Calculations with r2SCAN in VASP determine which pressure brings the lattice parameter a of GaIn5As3N3 (P3m1) to 3.4558 Å, within 0.0080 Å. The settings at which a run can be performed are 0, 5, 10 and 20 GPa, and no intermediate values are available.

The first run, at 0 GPa, gives 3.5449 Å. So far the result is too high. It is known that pressure usually shortens the lattice parameters. The next setting is therefore 5 GPa, and it yields 3.4945 Å. By a linear estimate through the last two points, the target lies at about 8.8 GPa. The next run uses 10 GPa and yields 3.4534 Å. The result matches 3.4558 Å within the tolerance. The search ends here.